## Finding the biaxial strain in the (110) plane that gives ReTe2 (Pa-3) a specified density

This problem asks for the biaxial strain in the (110) plane that brings the density of ReTe2 (Pa-3) to 10.36 g/cm³, within 0.02 g/cm³. Each run is a PBE calculation in the unnamed code. Only the settings -1.6, -0.8, 0, +0.8 and +1.6 % are available for the runs.

The initial calculation at -0.8 % yields 10.47 g/cm³.
With the value too high, the choice of the next setting follows from physics: stretching a crystal usually lowers its density. The run at +0.8 % gives 10.26 g/cm³.
Taking the last two runs and assuming a straight line, the target is expected near +0.04 %. The nearest possible setting is 0 %, and it gives 10.36 g/cm³.
The target is thus met within the tolerance, and the search concludes after three runs.

For reference, all runs are collected in the following table in the sequence in which they were made.

\begin{tabular}{lr}
\hline
strain (\%) & density (g/cm³) \\
\hline
-0.8 & 10.47 \\
0.8 & 10.26 \\
0 & 10.36 \\
\hline
\end{tabular}